## A search of crystals with the rock-salt structure by density of states at the Fermi level

The goal is to find which of 8 crystals with the rock-salt structure has a density of states at the Fermi level of 0.53 states/eV per atom, within 0.01 states/eV per atom. The density of states at the Fermi level is calculated with revPBE in SIESTA 5.4.2, one candidate at a time.

For each candidate, the mean nearest-neighbour distance is already known from earlier work. The table shows these values.

| candidate | mean nearest-neighbour distance (Å) |
|---|---|
| SiGe | 2.65 |
| SiSn | 2.86 |
| NbC | 2.25 |
| SiPb | 2.97 |
| InSi | 2.85 |
| TiSi | 2.56 |
| NiS | 2.38 |
| TaC | 2.25 |

Among crystals with the rock-salt structure, a larger mean nearest-neighbour distance mostly goes with a higher density of states at the Fermi level. This is known from earlier results. It helps us choose the next candidate.

The first candidate is SiGe. Its density of states at the Fermi level comes out as 0.47 states/eV per atom. The result falls short of the target. The next crystal needs a larger mean nearest-neighbour distance. InSi fits this with 2.85 Å. Its result is 0.53 states/eV per atom. This crystal meets the target. No further candidates need to be checked.